**SiGe3O8 (C2) and the biaxial strain in the (001) plane needed for a target volume per atom**

This search asks which biaxial strain in the (001) plane gives SiGe3O8 (C2) a volume per atom of 14.303 Å³, to within 0.040 Å³. Each step is an r2SCAN calculation in VASP. Each candidate setting must come from this list: -1, 0, +1 and +2 %.

The search opens at 0 % with a result of 14.520 Å³.

The value so far is too high. Since stretching a crystal usually gives it more volume, the next run moves to −1 %, which gives 14.281 Å³.

That is within the tolerance, so the search stops here.

Interpolating between the runs, exactly 14.303 Å³ would fall at about −0.91 %.